Search among crystals of space group I-42d that contain oxygen by minimum direct gap

Which of 10 crystals of space group I-42d that contain oxygen has a minimum direct gap of 6.64 eV, within 0.10 eV? The minimum direct gap is calculated for one candidate at a time with mBJ in VASP. Structural relaxation preceded the calculations and was done with r2SCAN. For each candidate, the table gives the known mean atomic mass.

| candidate | mean atomic mass (u) |
|---|---|
| CaGeH2O4 | 22.3 |
| MgZnO2 | 30.4 |
| LiAlO2 | 16.5 |
| ZnBeO2 | 26.6 |
| BaGeH2O4 | 34.5 |
| GePbH2O4 | 43.2 |
| SrGeH2O4 | 28.3 |
| SiO2 | 20.0 |
| ZnSnO2 | 54.0 |
| Zn2SiO4 | 31.8 |

In earlier results for crystals of space group I-42d that contain oxygen, those with a higher mean atomic mass were mostly the ones with a smaller minimum direct gap. This is used to pick the next candidate.

The first candidate is ZnSnO2, with a minimum direct gap of 0.64 eV.

Too low. Moving to a lower mean atomic mass, the next choice is ZnBeO2 (26.6 u), which yields 4.60 eV.

For LiAlO2, chosen for its lower mean atomic mass of 16.5 u after a result that was too low, the calculation gives 7.47 eV.

Linear estimate from the last two results: a mean atomic mass of about 19.4 u. Nearest among those left is SiO2 with 20.0 u. Its result is 9.18 eV.

Contrary to the rule of thumb, the result for SiO2 is further from the target. The mean atomic mass alone does not settle the matter, and the search proceeds. For CaGeH2O4, chosen for its higher mean atomic mass of 22.3 u after a result that was too high, the calculation gives 6.66 eV.

That is close enough to 6.64 eV, so the search stops after five runs.